I search for the pressure that gives Cs2Zn3SeN2 (P6/mmm) a mean nearest-neighbour distance of 2.3545 Å (tolerance 0.0070 Å), calculating with PBE in GPAW. The settings available to me are 0, 1.5, 3 and 4.5 GPa, and no others.

First run at 0 GPa: 2.4886 Å. The value so far is too high. Since pressure usually brings the atoms closer together, I moved to 1.5 GPa, which gives 2.4272 Å. Drawing a straight line through the last two results, I expect the target near 3.3 GPa. I run the closest setting, 3 GPa, and get 2.3881 Å. Taking the last two points as a straight line puts the target at roughly 4.3 GPa, so I go to 4.5 GPa, the nearest setting. It gives 2.3583 Å. This is close enough to 2.3545 Å, and the search ends.